We have 13 crystals of two elements. We want one with a bulk modulus of 87 GPa, give or take 7 GPa. Each candidate is calculated separately with LDA in VASP. Earlier calculations give the volume per atom of each candidate. The table below lists these values.

| candidate | volume per atom (Å³) |
|---|---|
| ScS (rock salt) | 16.7 |
| AlAs (Pa-3) | 20.6 |
| TaP (P-62m) | 17.3 |
| Ni3Pd (Cu3Au type) | 11.2 |
| InN (zinc blende) | 15.1 |
| HfC (zinc blende) | 15.2 |
| ZrC (zinc blende) | 15.8 |
| MgO (zinc blende) | 11.6 |
| OsAs2 (Pnnm) | 16.7 |
| WSe3 (ReO3 type) | 28.8 |
| WSi2 (P6_222) | 13.2 |
| Zn2C (antifluorite) | 10.9 |
| LaSc3 (Cu3Au type) | 24.9 |

We can use earlier results for crystals of two elements. In these, a larger volume per atom usually comes with a lower bulk modulus. So the volume per atom helps us choose.

First we calculate WSi2. The result is 246 GPa. This result is too high. So we pick a crystal with a larger volume per atom. We choose WSe3, whose volume per atom is 28.8 Å³. It gives 87 GPa. So this crystal matches the target of 87 GPa. We can stop the search now.